The following runs, performed with PBE in VASP, seek the share of Sc replaced by In that brings the volume per atom of ScN (zinc blende) to 15.37 Å³, with a tolerance of 0.07 Å³. Calculations are available only at the following settings: 0, 25, 50, 75 and 100 %.

The search begins at 25 %, where the result is 14.98 Å³. The result lies below the target. To establish the direction of the trend, a second run is performed at 75 %, with the result 15.72 Å³.

A straight line through the last two runs reaches the target at about 51 %. The nearest available setting is 50 %, which gives 15.34 Å³. This lies within the tolerance around the target of 15.37 Å³, and the search ends after three runs.